### Finding the strain along [100] under uniaxial stress for a target density in ZrHfO4 (Cmmm)

At which strain along [100] under uniaxial stress does the density of ZrHfO4 (Cmmm) come to 7.171 g/cm³, within 0.008 g/cm³? This is answered with calculations in SIESTA, using WC. Runs can be carried out at 0, +1, +2 and +3 % and at no other settings.

At +2 %, the first run gives 7.230 g/cm³.

At this point the value is too high. The relevant fact is that stretching a crystal usually lowers its density. This points to +3 % as the next setting. The run gives 7.176 g/cm³.

This is within the tolerance of the target. The search stops here.